**The biaxial strain in the (001) plane that gives YScIn2N4 (Pm) a chosen effective hole mass**

For YScIn2N4 (Pm), the effective hole mass depends on biaxial strain in the (001) plane. The aim is a value of 0.68 mₑ, within 0.01 mₑ. The calculations are done with r2SCAN in VASP 6.6.1. The settings at which a calculation may be performed are restricted to -1.5, 0, +1.5 and +3 %.

A first calculation at -1.5 % gives 0.61 mₑ. An end setting was tried first, and the value was too low. The remaining settings all lie on one side of it. Next comes +1.5 %, which gives 0.69 mₑ. The value is close enough to the target. No further runs are needed. The runs can be interpolated. They place the exact value of 0.68 mₑ near +1.13 %.